This section seeks the pressure that brings the band gap of H5C9SClO (P-1) to 1.18 eV, within 0.01 eV. The calculations are done with optB86b-vdW in VASP 6.6.1. Relaxed structures were taken from a prior step with r2SCAN+D3(BJ). Within this work, runs are possible at 0, 2, 4 and 8 GPa and at no other settings.

Starting at 4 GPa, the calculation gives 1.12 eV.

This is too low, and a single run does not show which way to go, so a second run is made at 2 GPa. It gives 1.18 eV. The tolerance is satisfied at this point, which concludes the search.